This section records a search for the pressure that brings the elastic constant C12 of GaSb (zinc blende) to 47 GPa, with a tolerance of 1 GPa. All runs use PBEsol in Quantum ESPRESSO. Calculations are available only at the following settings: 0, 0.5, 1 and 2 GPa.

At 0 GPa, the first run yields 37 GPa. With the first value too low at an end of the available range, all remaining settings lie on one side of it. Next comes 0.5 GPa, at which the result is 40 GPa. A linear estimate based on the last two runs gives about 1.67 GPa. Taking the nearest available setting, 2 GPa, the result is 47 GPa. This is within the tolerance, and the search ends after three runs.